# Tuning the in-plane stress of Zr4HfO10 (I4/m) by biaxial strain in the (001) plane

The question addressed here is what biaxial strain in the (001) plane gives Zr4HfO10 (I4/m) an in-plane stress of 8.817 GPa, allowing a deviation of 0.900 GPa. It is answered by calculations with PBEsol in VASP. The setting may take the values -1.5, -0.75, +0.75 and +1.5 % and no others.

A first calculation at -0.75 % gives a value of -4.803 GPa. The result up to this point is too low. Given that more stretching needs more tensile stress, the setting +0.75 % is taken next, and it gives 4.558 GPa. A linear estimate from the last two results places the target near +1.43 %, so the next run is made at +1.5 %, yielding 8.880 GPa. This result is close enough to the target, within the stated tolerance, and the search ends at this point.